### Search among films with (10-10) faces for a crystal with a prescribed ionisation energy

To find a crystal among 12 films with (10-10) faces with an ionisation energy of 4.86 eV (within 0.20 eV), candidates were calculated one after another at the HSE06@PBE level using GPAW 26.7.0. Prior to these calculations, all structures were relaxed with PBEsol.

Table entries below give the band gap of each candidate as known from earlier calculations.

| candidate | crystal structure | film | band gap (eV) |
|---|---|---|---|
| Li2HfF6(10-10) | P-31m | 4.3 Å | 9.45 |
| LiIO3(10-10) | P6_3 | 9.4 Å | 5.27 |
| BaP2C(10-10) | R-3m | 7.5 Å | 1.58 |
| Ga4BN5(10-10) | – | 14 Å, B at the surface | 3.19 |
| CdHgS2(10-10) | P6_3mc | 10.8 Å | 1.49 |
| BaCa2F6(10-10) | P-3m1 | 14.0 Å | 7.55 |
| AlGa4N5(10-10) | – | 14 Å, Al at the surface | 3.02 |
| Si(10-10) | P6_3/mmc | 9.9 Å, H-capped | 1.41 |
| NaLi2H3(10-10) | P-3m1 | 7.9 Å | 3.01 |
| ZnO(10-10) | wurtzite | 14.0 Å | 2.51 |
| GaInS3(10-10) | R32 | 3.7 Å | 2.96 |
| KTlCl2(10-10) | P-3m1 | 11.2 Å | 4.59 |

The choice among the candidates is guided by earlier results for films with (10-10) faces, in which a larger band gap mostly came with a higher ionisation energy.

The search starts with Li2HfF6(10-10), which yields an ionisation energy of 10.47 eV. The value lies above the target, and the next candidate, Si(10-10), has a smaller band gap of 1.41 eV. It yields 4.91 eV. The target of 4.86 eV is met by Si(10-10), with 4.91 eV, after two runs.